Calculations with LDA in CP2K 2026.2 are used to find at which strain along [110] under uniaxial stress the volume per atom of Al2SbP (P-4m2) equals 23.901 Å³, within 0.020 Å³. Calculations are available only at -1.2, 0, +1.2 and +2.4 %.

A first run at +1.2 % yields 23.995 Å³. The value found up to this point is too high. Stretching a crystal usually gives it more volume, so the search moves to -1.2 %, where the result is 23.796 Å³.

A straight line through the last two runs reaches the target at about +0.1 %. The nearest available setting is 0 %, which gives 23.894 Å³. This meets the target of 23.901 Å³ within the tolerance, which ends the search.